# Finding a target transverse speed of sound among crystals that contain aluminium

Among 14 crystals that contain aluminium, one is sought whose transverse speed of sound lies within 0.080 km/s of 2.878 km/s. Candidates are calculated one after the other, using SevenNet-l3i5 in SevenNet. For each candidate, the volume per atom is known from earlier calculations. The values follow.

```
candidate,structure,volume per atom (Å³)
Al2RhRu,Pm,13.49
TiAlAs2,P-4m2,24.32
Al6Co,I4/mmm,15.20
Y2Sc2AlN5,R3m,12.22
Al2AgAuO4,C2/m,11.52
CaAl2,cubic Laves,21.50
ScAlGa2O6,R3,10.13
Ti3AlO6,R3,10.12
Al2Ga5InP8,I-4,21.48
Ti2Al9NiPt3,R3,16.49
Sc2AlInN4,P2/m,11.26
TaAlPb2O6,Amm2,12.59
AlGa4As4N,I-4m2,20.80
AlCo,CsCl type,11.63
```

Earlier data on crystals that contain aluminium link the volume per atom to the transverse speed of sound. A larger volume per atom there mostly means a lower transverse speed of sound. This directs the search.

1. The first candidate is AlGa4As4N. Its transverse speed of sound comes out at 2.353 km/s.
2. The value falls short. Moving to a smaller volume per atom, the next candidate is Ti2Al9NiPt3 (16.49 Å³). It gives 2.162 km/s.
3. The result for Ti2Al9NiPt3 moved away from the target, against the rule of thumb. The volume per atom is not all that counts. Since the result lies below the target, the next candidate should have a smaller volume per atom. The choice is AlCo (11.63 Å³), giving 3.759 km/s.
4. A linear estimate from the last two results gives a volume per atom of about 14.31 Å³. The closest remaining candidate is Al2RhRu, at 13.49 Å³. The result is 3.011 km/s.
5. This is too high. A crystal with a larger volume per atom is next: Al6Co, with 15.20 Å³. It gives 2.830 km/s.

The search ends with this crystal, after five runs. Its result is within the tolerance.